The aim is to find the biaxial strain in the (110) plane at which the density of GaN (zinc blende) equals 6.11 g/cm³ to within 0.01 g/cm³. Calculations were performed with PBEsol+D3(BJ) in GPAW 26.7.0. The computed settings are restricted to -3, -2, -1 and 0 %.

The search starts at -3 %, with a result of 6.19 g/cm³.

The result is too high. The side of the next step is fixed by the fact that stretching a crystal usually lowers its density, and the run at -2 % gave 6.11 g/cm³. With this result inside the tolerance, the search is complete. It required two runs.